Screening of germanium vacancies for a given defect formation energy

This search aims to identify, among 12 germanium vacancies, one whose defect formation energy equals 2.832 eV within 0.400 eV. The defect formation energy of each candidate is computed individually with MACE-MPA-0 in MACE. The following table gives, for each candidate, the outward shift of the neighbours taken from earlier calculations.

```json
[
  {"candidate": "HfTiGe2O8", "crystal structure": "Immm", "defect": "Ge vacancy, cell of 35 atoms", "mean outward shift of neighbours (Å)": 0.204},
  {"candidate": "SiGe", "crystal structure": "zinc blende", "defect": "Ge vacancy, cell of 53 atoms", "mean outward shift of neighbours (Å)": -0.243},
  {"candidate": "GeBi2Te2Se2", "crystal structure": "–", "defect": "Ge vacancy, sheet, cell of 27 atoms", "mean outward shift of neighbours (Å)": -0.088},
  {"candidate": "Si5Ge5Sn2", "crystal structure": "Pm", "defect": "Ge vacancy (site 3 of 5), cell of 23 atoms", "mean outward shift of neighbours (Å)": -0.252},
  {"candidate": "SiGe3O8", "crystal structure": "C2/m", "defect": "Ge vacancy (site 2 of 2), cell of 35 atoms", "mean outward shift of neighbours (Å)": 0.087},
  {"candidate": "SiGeO4", "crystal structure": "Cmmm", "defect": "Ge vacancy, cell of 23 atoms", "mean outward shift of neighbours (Å)": 0.070},
  {"candidate": "Ge3C", "crystal structure": "P-6m2", "defect": "Ge vacancy (site 3 of 3), cell of 31 atoms", "mean outward shift of neighbours (Å)": -0.452},
  {"candidate": "Ge7C", "crystal structure": "P-43m", "defect": "Ge vacancy (next to 1 C), cell of 31 atoms", "mean outward shift of neighbours (Å)": 0.346},
  {"candidate": "GeSe2", "crystal structure": "I-42d", "defect": "Ge vacancy, cell of 23 atoms", "mean outward shift of neighbours (Å)": -0.641},
  {"candidate": "Ge9Sn", "crystal structure": "R3m", "defect": "Ge vacancy (site 3 of 9), cell of 29 atoms", "mean outward shift of neighbours (Å)": -0.414},
  {"candidate": "GeSnC2", "crystal structure": "–", "defect": "Ge vacancy, sheet, cell of 31 atoms", "mean outward shift of neighbours (Å)": -0.013},
  {"candidate": "Si3Ge2SnN8", "crystal structure": "Pm", "defect": "Ge vacancy (site 2 of 2), cell of 27 atoms", "mean outward shift of neighbours (Å)": 0.158}
]
```

Among germanium vacancies, earlier results indicate that a larger outward shift of the neighbours mostly goes with a higher defect formation energy. The search uses this as a guide.

Beginning with the Ge vacancy in GeSe2, the calculation yields a defect formation energy of 2.206 eV.

Because the result lies below the target, the choice falls on a crystal with a larger outward shift of the neighbours, namely the Ge vacancy in Ge3C (-0.452 Å). The calculated value is 0.442 eV.

The result for the Ge vacancy in Ge3C moved away from the target, contrary to the rule of thumb, which shows that the outward shift of the neighbours is not the only factor. The search continues. Since the value falls short of the target, the next candidate should have a larger outward shift of the neighbours. The calculation for the Ge vacancy in Si5Ge5Sn2, whose outward shift of the neighbours is -0.252 Å, gives 2.151 eV.

On a linear estimate from the last two results, the target corresponds to an outward shift of the neighbours of about -0.172 Å. The nearest remaining candidate is the Ge vacancy in SiGe, with -0.243 Å. It gives 2.581 eV.

The result matches the target of 2.832 eV within the tolerance, so this crystal is the one sought, found after four runs.